The question here is which of 12 crystals that contain sodium has a band gap of 4.78 eV, within 0.20 eV. The band gap is calculated one candidate at a time with HSEsol in VASP 6.6.1. The geometries were taken from an earlier relaxation with r2SCAN. The mean atomic mass of each candidate is already known and is listed in the following table.

```
candidate           mean atomic mass (u)
NaLiO2 (P6_3/mmc)                  15.48
Na2ZnHgAs2 (P-4m2)                 76.97
NaLiSe2 (P-3m1)                    46.97
NaLiS2 (P6_3/mmc)                  23.51
NaLaZr2O6 (Amm2)                   44.03
NaCNO (R3m)                        16.25
NaSb (P6_3/mmc)                    72.38
NaLaSi2O6 (P4/mmm)                 31.41
NaTaO3 (R3c)                       50.39
NaBeAs (P6_3/mmc)                  35.64
BaNaHfBiO6 (F-43m)                 64.38
Na3InO2 (Pmmm)                     35.96
```

In earlier results for crystals that contain sodium, crystals with a higher mean atomic mass were mostly found to have a smaller band gap. This is taken into account when selecting the next candidate.

1. A first calculation, for Na2ZnHgAs2, yields 0.21 eV.
2. That is below the target, so we choose NaLaSi2O6, whose mean atomic mass of 31.41 u is lower. It gives 4.93 eV.

This is the crystal that was looked for, so the search ends here.